# Adjustment of biaxial strain in the (0001) plane to set the mean nearest-neighbour distance of Ta2Nb2VN5 (P-6m2)

The mean nearest-neighbour distance of Ta2Nb2VN5 (P-6m2) was to be brought to 2.1619 Å, within 0.0030 Å, by choice of the biaxial strain in the (0001) plane. The runs used PET-OMAD-S in UPET 0.3.1. Only the settings -3, -1.5, 0, +1.5 and +3 % were available for the runs.

The search began at 0 %, which gave 2.1764 Å. The next setting, -1.5 %, was chosen on the side indicated by the fact that stretching a crystal usually moves its atoms apart, as the value so far was too high. It gave 2.1627 Å. With this the target was reached within the tolerance. The search took two runs in total.